### Biaxial strain in the (0001) plane as a handle on the volume per atom of TiO2 (P3_221)

Let's find, for TiO2 (P3_221), the biaxial strain in the (0001) plane at which the volume per atom is 20.00 Å³, allowing 0.02 Å³ either way. The calculations are done with LAK in VASP. Here the choice is fixed in advance: a run is possible at -1.6, -0.8, 0, +0.8 and +1.6 % and at no other setting.

We start at 0 % and get 20.12 Å³. With the value too high, and given that stretching a crystal usually gives it more volume, the next setting to try is −0.8 %. It gives 20.00 Å³. That is within the tolerance, so we stop.